# Searching single layers for a target ionisation energy

The task is to find, among 11 single layers, a crystal with an ionisation energy of 5.854 eV, within 0.090 eV. Each candidate is calculated in turn with PBE+D3(BJ) in GPAW. For each candidate, the band gap is known from earlier calculations and appears below.

| candidate | band gap (eV) |
|---|---|
| GeP | 1.7 |
| WMo3S8 | 1.8 |
| ZrHf4Se10 | 0.5 |
| V2MoSiO10 | 1.9 |
| Ga5InTe6 | 1.4 |
| BeCl2 | 5.9 |
| Hf2SnS6 | 1.1 |
| ZrHfSnSe6 | 0.4 |
| NbI2O | 0.8 |
| CaCdBr4 | 3.4 |
| W2MoS6 | 1.8 |

We let earlier results for single layers guide the choice. In those, the ones with a larger band gap mostly have a higher ionisation energy.

Our first calculation is for NbI2O, and it gives an ionisation energy of 5.242 eV. That is too low, so the next candidate should have a larger band gap: GeP, with 1.7 eV. It gives 5.621 eV. A straight line through the last two results puts the target at a band gap of about 2.3 eV. Of the crystals left, V2MoSiO10 comes nearest, at 1.9 eV, and gives 8.298 eV. That is too high, so the next candidate should have a smaller band gap: WMo3S8, with 1.8 eV. It gives 5.872 eV. This crystal is the one we were looking for, and the search stops here.